I search 12 films with (110) faces that contain phosphorus for an ionisation energy of 5.3 eV, allowing 0.1 eV. One candidate at a time, I compute the ionisation energy with PBE in CP2K.

Earlier calculations give the band gap of each candidate, as listed below.

```
candidate       crystal structure                    film  band gap (eV)
In2SbP(110)                     –  8 Å, Sb at the surface           0.50
BP(110)               zinc blende                  14.4 Å           0.45
InP(110)              zinc blende                  12.6 Å           1.02
AlP(110)              zinc blende                   7.8 Å           1.49
In2AsP(110)                     –  8 Å, As at the surface           0.99
YPbPS(110)                 P4/mmm                   5.8 Å           0.36
YPbPSe(110)                P4/mmm                   8.9 Å           0.20
Al3PN2(110)                Cmc2_1                   5.0 Å           2.03
GaP(110)              zinc blende                   9.7 Å           1.06
Ge6P2N4O3(110)                  –   9 Å, P at the surface           0.60
In2PN(110)                      –   8 Å, N at the surface           0.25
Li3PSe2S2(110)               Fmm2                  14.4 Å           2.04
```

In earlier results for films with (110) faces that contain phosphorus, the ionisation energy is mostly higher when the band gap is larger. This tells me which candidate to try.

The first candidate is Al3PN2(110). Its ionisation energy is 6.0 eV. To bring the value down I need a smaller band gap, so I calculate AlP(110) (1.49 eV) and find 5.8 eV. The result is above the target. Next I try InP(110), whose band gap is smaller (1.02 eV), and obtain 5.3 eV. That matches the target of 5.3 eV within the tolerance, so I stop here.